Tuning the volume per atom of CoNi2PtSi4 (Pm): a search over strain along [100] under uniaxial stress

The volume per atom of CoNi2PtSi4 (Pm) is calculated at several values of strain along [100] under uniaxial stress with PET-OMat-S in UPET, until it reaches 12.902 Å³ to within 0.005 Å³. Calculations are available only at -2, -1, 0, +1 and +2 %.

A first run at 0 % yields 12.850 Å³. At this stage the result is too low. It is known that stretching a crystal usually gives it more volume, so the search moved to +1 %, which gave 12.877 Å³.

The last two runs, joined by a straight line, reach the target at approximately +1.9 %. The next run is therefore at +2 %, which gives 12.900 Å³. The result is within the tolerance, and no further runs are needed.